To find which of 10 films with (100) faces that contain oxygen reaches an electron affinity of 6.554 eV to within 0.200 eV, candidates were calculated in turn using PBEsol as implemented in SIESTA 5.4.2. The mean nearest-neighbour distance of each candidate is known from earlier calculations and is listed in the following table.

```
candidate	crystal structure	film	mean nearest-neighbour distance (Å)
HfTiO4(100)	–	12 Å, O at the surface	1.8969
ZrHfO4(100)	I-4m2	4.0 Å	1.9943
SiO2(100)	rutile	10.6 Å	1.7488
ZrO2(100)	P4_2/mnm	4.9 Å	1.9706
TiSiO4(100)	Cmmm	12.6 Å	1.7858
Zr2Hf3O10(100)	–	9 Å, Zr at the surface	2.0599
HfO2(100)	I4_1/amd	8.0 Å	1.9816
TiO2(100)	P4_2/mnm	11.5 Å	1.8777
SnO2(100)	Pbcn	9.6 Å	2.0425
CsCuO(100)	Cmcm	5.9 Å	2.1464
```

Among films with (100) faces that contain oxygen, a larger mean nearest-neighbour distance has in earlier results mostly gone with a smaller electron affinity, which served as a guide in choosing the next candidate.

The initial candidate, CsCuO(100), has a calculated electron affinity of 0.578 eV. As the value is below the target, TiSiO4(100) is chosen next for its smaller mean nearest-neighbour distance of 1.7858 Å, and it gives 6.434 eV. Its result meets the target of 6.554 eV within the tolerance, which identifies it as the crystal sought.